### Screening crystals that contain tellurium for a target maximum zone-centre phonon frequency without LO shift

The task is to find which of 10 crystals that contain tellurium has a maximum zone-centre phonon frequency without LO shift of 157 cm⁻¹, within 6 cm⁻¹. The maximum zone-centre phonon frequency without LO shift is calculated for one candidate at a time with PBE+D3(BJ) in the unnamed plane-wave code. Earlier calculations give the following values of volume per atom for the candidates.

| candidate | volume per atom (Å³) |
|---|---|
| ZnHgTeSe (Pmm2) | 25.409 |
| Ga2Tl2TeSe3 (P3m1) | 28.613 |
| Ga2Ag2TeSe3 (P3m1) | 27.149 |
| CdHgTeS (P3m1) | 30.066 |
| Bi3SbTe3Se3 (Pm) | 30.345 |
| Bi2TeSe (P3m1) | 31.297 |
| Ga8Te2Se3S3 (P3m1) | 24.663 |
| Al8Te2Se3S3 (P3m1) | 24.707 |
| BiSbTe3 (R3m) | 32.562 |
| In8Te2Se3S3 (P3m1) | 29.435 |

The selection relies on a trend seen in earlier results for crystals that contain tellurium: a larger volume per atom mostly accompanies a lower maximum zone-centre phonon frequency without LO shift.

Starting with Bi3SbTe3Se3, the calculated maximum zone-centre phonon frequency without LO shift is 168 cm⁻¹.

Since the value exceeds the target, the search moves to a larger volume per atom and takes Bi2TeSe (31.297 Å³). Its result is 156 cm⁻¹.

With this result the target of 157 cm⁻¹ is met within the tolerance, and the search among the crystals ends here.